## Biaxial strain in the (110) plane as a control on the band gap of YScInN3 (I4mm)

For YScInN3 (I4mm), we search for the biaxial strain in the (110) plane that yields a band gap of 0.920 eV within 0.020 eV, running r2SCAN calculations in VASP 6.6.1. A prior relaxation with PBE supplies the crystal structures for these calculations. Only the settings 0, +1.5, +3 and +4.5 % enter the calculations, so the answer must come from among them.

The first run, at 0 %, gives 1.089 eV. With the first run at the edge of the range and its value too high, every remaining candidate lies on one side. The search turns to +1.5 % and obtains 1.074 eV.

A further step in the same direction, to +4.5 %, follows and gives 0.758 eV. A straight line through the last two runs reaches the target at about +3.0 %. The nearest available setting is +3 %, and it gives 0.928 eV. With this result inside the tolerance, the search concludes.